Search among crystals that contain lithium for a given bulk modulus

I want to find which of the 10 crystals that contain lithium reaches a bulk modulus of 65 GPa, within 1 GPa. To answer this I calculate one candidate at a time with SevenNet-0 in SevenNet 0.13.0. The table below lists the volume per atom of each candidate from earlier calculations.

| candidate | structure | volume per atom (Å³) |
|---|---|---|
| LiSbSe2 | R-3m | 23.584 |
| Li2SnTe3 | Cc | 32.699 |
| K2Li8TaNbO10 | P1 | 11.402 |
| NaLiSc2F8 | P2/m | 12.157 |
| Na2LiSbO4 | P-6m2 | 13.492 |
| LiNbO3 | R-3c | 11.155 |
| Na6Li2HfO6 | P1 | 12.496 |
| Li2CdSnS4 | I-42m | 23.278 |
| Li4Ag4S3O | Imm2 | 20.656 |
| LiTlF4 | R-3m | 12.757 |

Earlier results for crystals that contain lithium show that those with a larger volume per atom mostly have a lower bulk modulus. This relation guides the choice among the candidates. I began with NaLiSc2F8. Its bulk modulus comes out as 59 GPa. Below the target, so next comes LiNbO3, whose volume per atom is smaller at 11.155 Å³. It gives 127 GPa. That is too high, so the next candidate should have a larger volume per atom. I chose K2Li8TaNbO10, whose volume per atom is 11.402 Å³. It gives 64 GPa. This is the crystal I was looking for, so the search ends here.